**Strain along [001] under uniaxial stress as a control parameter for the volume per atom of BN (zinc blende)**

The aim here is to find the strain along [001] under uniaxial stress at which the volume per atom of BN (zinc blende) equals 6.08 Å³ to within 0.01 Å³. The calculations use PET-OMat-S as implemented in UPET. Calculations are available only at 0, +1.2, +2.4 and +3.6 %.

The search starts at 0 %, where the result is 5.94 Å³. It is known that stretching a crystal usually gives it more volume. Given a result that is too low, the search continued with +2.4 %, which gave 6.03 Å³.

A straight line through the last two runs reaches the target at about +3.7 %. The nearest available setting is +3.6 %, which gives 6.08 Å³. The value falls within the tolerance, which ends the search after three runs.